Using PET-MAD-S 1.6 in UPET, the Debye temperature is calculated candidate by candidate until one of the 14 crystals that contain phosphorus comes within 10.0 K of 393.2 K.

For each candidate, the volume per atom is already known from earlier calculations:

| candidate | structure | volume per atom (Å³) |
|---|---|---|
| CdSnAsP | I2_12_12_1 | 26.9 |
| Al3GaInP5 | R3m | 21.5 |
| Al3Ga2InPN5 | Cm | 12.9 |
| Cd2Si2AsP3 | C2 | 21.9 |
| K3Li3AsP | R3m | 27.4 |
| Al5As2P3 | R3m | 21.5 |
| Al6GaAs6P | Cm | 22.6 |
| Ga3SbAsP | Imm2 | 23.8 |
| Al4SbAsP2 | Cm | 23.2 |
| Al2Ga2SbAsP2 | Pm | 23.1 |
| Ta3NbP4 | C2 | 15.8 |
| Al2AsP | P2_1/m | 22.5 |
| Ga4Sb2AsP | Pm | 24.9 |
| Al5GaP2N4 | P3m1 | 13.2 |

Within crystals that contain phosphorus, earlier results point to a lower Debye temperature for those with a larger volume per atom, in most cases. This serves as a guide in the search.

Starting with Ta3NbP4, the calculation gives 415.1 K. Since the value is above the target, a candidate with a larger volume per atom is chosen: Al3GaInP5, at 21.5 Å³. Its result is 435.3 K. The result for Al3GaInP5 moved away from the target, against the rule of thumb, so volume per atom is not all that counts. The search goes on. With the result too high, Al4SbAsP2 follows, having a larger volume per atom of 23.2 Å³. It gives 395.5 K. With this result, the search has found its crystal.